Among 12 crystals that contain hafnium, one with a minimum direct gap of 0.4 eV within 0.1 eV is sought. The calculations use PBEsol in Quantum ESPRESSO 7.5, one candidate at a time. Earlier calculations already provide formation energy for all candidates, summarised in this table.

| candidate | structure | formation energy (eV/atom) |
|---|---|---|
| HfTiO4 | Pmmn | -3.285 |
| HfSnO3 | R3m | -2.621 |
| ZrHfPb2O6 | I4mm | -2.587 |
| HfTiO4 | I4_1/amd | -3.302 |
| HfSnO4 | I4_1/amd | -2.447 |
| Sr2HfPbO6 | I4/m | -2.597 |
| Sr3Hf2TiO9 | P-3m1 | -3.377 |
| HfPbO3 | cubic perovskite | -2.603 |
| ZrHfPb2O6 | P4/mmm | -2.554 |
| KHf2BiO6 | Fm-3m | -2.596 |
| Hf2SiN4 | I-42d | -1.536 |
| Zr3HfSe8 | Amm2 | -1.091 |

For crystals that contain hafnium, earlier results indicate that minimum direct gap mostly falls where formation energy is higher. The search uses this to pick candidates.

The first candidate is Sr3Hf2TiO9, with a minimum direct gap of 2.9 eV. Since the result is too high, Hf2SiN4 is chosen next for its higher formation energy of -1.536 eV/atom, and it gives 1.7 eV. Too high. Next is Zr3HfSe8, whose formation energy of -1.091 eV/atom is higher, with a result of 0.4 eV. Here the result is within the tolerance around the target 0.4 eV, so this is the crystal sought.